## Pressure required for a target lattice parameter a of Ti5TlSe8 (C2/m)

Target: a lattice parameter a of 18.739 Å for Ti5TlSe8 (C2/m), within 0.020 Å, set by pressure. Runs use PET-MAD-S 1.6 in UPET 0.3.1. Runs can be performed at 0, 1, 2 and 3 GPa and at no other setting.

The search begins at 0 GPa, giving 18.998 Å.

So far the value is too high, and pressure usually shortens the lattice parameters. This points to 2 GPa, which gives 18.732 Å.

This meets the target within the tolerance, and no further runs are needed.